### Finding the pressure at which LaRu3Si2 (P6/mmm) reaches a target density

The density of LaRu3Si2 (P6/mmm) depends on the pressure. Using PBE in Quantum ESPRESSO, we search for the setting that brings it to 8.538 g/cm³, within 0.030 g/cm³. The setup permits calculations at 0, 4, 8 and 12 GPa, and no other values can be chosen.

Starting at 0 GPa, the value comes out as 8.184 g/cm³. Because the current value is too low and pressure raises the density, the setting is moved accordingly. The run at 8 GPa gives 8.540 g/cm³. With this value the target of 8.538 g/cm³ is met within the tolerance, and the search is finished.